What biaxial strain in the (001) plane brings the volume per atom of AuRhPb4 (I422) to 25.570 Å³, within 0.060 Å³? This was settled by calculations with PBE, using CP2K 2026.2. The answer has to be looked for among -1, 0, +1 and +2 %, since runs are possible at these settings only.

A first run was made at +2 % and gave 26.025 Å³. The run so far gave a value that is too high, and stretching a crystal usually gives it more volume. This points towards 0 %, which was run next and gave 25.459 Å³. Since the target falls between the results at 0 % and at +2 %, +1 % was taken next, lying between them. It gave 25.735 Å³. The search ended without a suitable setting. The results for 0 % and +1 %, which are neighbours among the available settings, enclose the target of 25.570 Å³, yet both lie outside the tolerance. 0 % comes closest, at 25.459 Å³, and linear interpolation between the two gives about +0.4 % for the target.